Among 12 crystals that contain lithium, I look for one with a mean nearest-neighbour distance of 2.7533 Å, allowing 0.0400 Å either way. Each candidate is calculated separately with PBE in Quantum ESPRESSO 7.5. The mean atomic mass of each candidate is already known and is listed below.

```
candidate,mean atomic mass (u)
Li3In2 (R-3m),50.1
LiAgCO3 (Pm),29.1
Li2AgAu (Heusler),79.7
BaLiTiH6 (F-43m),22.0
LiPd2AsO4 (P4/nmm),44.8
LiHf2AlO6 (Pmm2),48.7
LiBi (P4/mmm),108.0
Li3Co2SbO6 (C2/m),29.7
LiAlW2O8 (P2),44.1
Li2ZnSnS4 (Pmn2_1),40.8
LiZnSn2 (P-3m1),77.4
Li2Cu (R3m),25.8
```

I choose the next candidate using a trend from earlier results: in crystals that contain lithium, a higher mean atomic mass mostly comes with a larger mean nearest-neighbour distance.

I begin the search with Li3Co2SbO6 and obtain a mean nearest-neighbour distance of 2.0632 Å. Since the value is too low, I choose a crystal with a higher mean atomic mass, namely LiZnSn2 at 77.4 u. Its result is 2.7809 Å. This is the crystal I was looking for, so the search ends here.